Using PET-OMat-S in UPET 0.3.1, we calculate the density of 9 crystals that contain sulfur one after the other until one reaches 3.116 g/cm³ within 0.090 g/cm³.

The table below gives the known mean atomic mass of each candidate.

| candidate | structure | mean atomic mass (u) |
|---|---|---|
| TiHS2 | Cmcm | 28.25 |
| AlGaCdTe2S2 | C2 | 75.49 |
| Mg3HgSe2S2 | Pmm2 | 61.95 |
| SrCaS2 | P4/mmm | 47.95 |
| FeS | P4/nmm | 43.95 |
| Ge4Se3S | P4/mmm | 69.94 |
| Sb2TeS2 | I4/mmm | 87.05 |
| LiCrSeS | R3m | 42.49 |
| In2CdS4 | I-4 | 67.18 |

Earlier results for crystals that contain sulfur show that those with a higher mean atomic mass mostly have a higher density. This guides the choice of candidates.

For Ge4Se3S, our first candidate, the calculation yields 5.257 g/cm³. This result is too high, so we turn to a crystal with a lower mean atomic mass: TiHS2, whose mean atomic mass is 28.25 u. It gives 3.057 g/cm³. This crystal matches the target 3.116 g/cm³ and ends the search after two runs.